This report covers a search for the strain along [1-100] under uniaxial stress that gives Si3Ge3N8 (P-6) a band gap of 3.121 eV within 0.010 eV, based on PBE calculations in VASP 6.6.1. Relaxation of the structures had been done separately with PBEsol. Calculations are restricted to the settings -1.5, 0, +1.5 and +3 %.

The first run, at −1.5 %, gives 3.176 eV.
With +1.5 %, the next run gives 3.017 eV. This follows from the first run, which used the outermost setting and returned a value that was too high, so only one side of the range was left to search.
Fitting a straight line to the last two results puts the target near −0.5 %. A run at 0 %, the nearest available setting, yields 3.115 eV.
This is within tolerance of the target, and the search ends.